# Selecting a crystal by substitution energy among point defects in crystals that contain aluminium

Among 14 point defects in crystals that contain aluminium, a crystal with a substitution energy of 3.0 eV, within 0.1 eV, is sought. Each substitution energy comes from an r2SCAN+SOC calculation in the unnamed plane-wave code, done one candidate after another. The table below lists the distance to the site's neighbours of each candidate, taken from earlier calculations.

| candidate | crystal structure | defect | mean distance to neighbours (Å) |
|---|---|---|---|
| Al3Cu2 | P-3m1 | Si-doped, cell of 30 atoms | 2.456 |
| Al | fcc | Sb-doped, cell of 36 atoms | 2.930 |
| AlInO3 | R3c | Si-doped, cell of 40 atoms | 1.828 |
| TiAlCu2 | Heusler | Si-doped, cell of 32 atoms | 2.555 |
| AlPd | P2_13 | Ga-doped, cell of 32 atoms | 2.617 |
| Nb4Al3 | P6/mmm | Zn-doped, cell of 28 atoms | 2.806 |
| Ba3Al3Ga2 | P6_3/mmc | Li-doped, cell of 32 atoms | 2.689 |
| AlRu | CsCl type | Li-doped, cell of 32 atoms | 2.580 |
| AlCo2Si2 | P-3m1 | Zn-doped, cell of 45 atoms | 2.377 |
| ScAl2 | cubic Laves | Hf-doped, cell of 24 atoms | 3.144 |
| LiZrAlPd | F-43m | Y-doped, cell of 32 atoms | 2.814 |
| AlCo | CsCl type | Pb-doped, cell of 32 atoms | 2.535 |
| Al4PN3 | P3m1 | Ge-doped, cell of 32 atoms | 2.364 |
| YAl2 | cubic Laves | Zr-doped, cell of 24 atoms | 3.244 |

For point defects in crystals that contain aluminium, earlier results indicate that the substitution energy is mostly lower where the distance to the site's neighbours is larger, which informs the choice of candidate.

1. The search begins with Zn-doped Nb4Al3, which gives 0.2 eV.
2. Since the result is too low, Si-doped AlInO3 is chosen for its smaller distance to the site's neighbours (1.828 Å). It gives 3.0 eV.

This meets the target: Si-doped AlInO3 gives 3.0 eV, after two runs.